## Searching crystals that contain strontium for a target minimum direct gap

Among 11 crystals that contain strontium, one with a minimum direct gap of 7.91 eV (tolerance 0.20 eV) is sought. Each candidate is calculated in turn with r2SCAN+D3(BJ) in VASP 6.6.1. Structures: relaxed with PBEsol before these calculations.

Already available for all candidates is the mean atomic mass:

```
candidate	structure	mean atomic mass (u)
BaSrP4O12	P2/m	30
SrCaO2	P-6m2	40
SrCaSn2O6	P4/mmm	46
Sr2PH	P3m1	52
Sr2CaF6	Immm	37
SrCaSn2O6	Fm-3m	46
SrSnNCl	R3m	64
SrCaCd4Sb4	P-3m1	106
SrCaO2	Pnma	40
SrCaO2	P4/mmm	40
SrCl2	Pnnm	53
```

For crystals that contain strontium, earlier results link a higher mean atomic mass mostly to a smaller minimum direct gap. The next candidate is picked accordingly.

SrCl2 comes first and yields 6.06 eV.

Too low, hence Sr2CaF6, with mean atomic mass 37 u, which is lower. It gives 7.81 eV.

This is the crystal sought. The search took two runs.